# Tuning the effective hole mass of AlBiO3 (R3c) by strain along [0001] under uniaxial stress

The strain along [0001] under uniaxial stress at which the effective hole mass of AlBiO3 (R3c) equals 1.41 mₑ within 0.04 mₑ is sought. Calculations are carried out with PW91 in FLEUR MaX-R8.1. Prior to these calculations, all structures were relaxed with PBEsol. Calculations can be performed only at -2.4, -1.2, 0, +1.2 and +2.4 %.

Starting at 0 %, the first result is 1.56 mₑ. The result is too high, and one run does not show which way the setting should be changed. A second run is therefore made at -1.2 %, giving 1.39 mₑ. The target is thereby met within the tolerance, so no further runs are made. The setting at which exactly 1.41 mₑ would be reached is estimated at about -1.06 % by interpolating between the runs.